Selecting from crystals of space group Imm2 that contain oxygen a crystal with a wanted bulk modulus

Which of these 12 crystals of space group Imm2 that contain oxygen reaches a bulk modulus of 106 GPa, within 4 GPa? Candidates are calculated singly with PET-OMat-S in UPET. Below, volume per atom for each candidate, taken from earlier calculations.

```
candidate	volume per atom (Å³)
Hf2SiPbO8	11.93
Ta2NbMnO8	12.23
TiTa2NbO8	11.83
NbVO4	19.00
Hf2SiSnO8	11.48
VMoSn2O8	11.86
TaNbV2O8	11.59
TiTa2VO8	11.63
CrOsW2O12	13.95
TiTa2IrO8	11.56
TiWO4	18.91
TiTa2MoO8	11.96
```

Earlier results for crystals of space group Imm2 that contain oxygen show volume per atom and bulk modulus mostly moving in opposite directions: a larger volume per atom, a lower bulk modulus. The next candidate is chosen accordingly.

The first candidate is Ta2NbMnO8, with a bulk modulus of 189 GPa. The result is above the target, so we move to a larger volume per atom and take TiWO4, at 18.91 Å³. Result: 114 GPa. To bring the value down, we choose a larger volume per atom. NbVO4 has 19.00 Å³ and gives 104 GPa. This is the one looked for. It agrees with 106 GPa within the tolerance.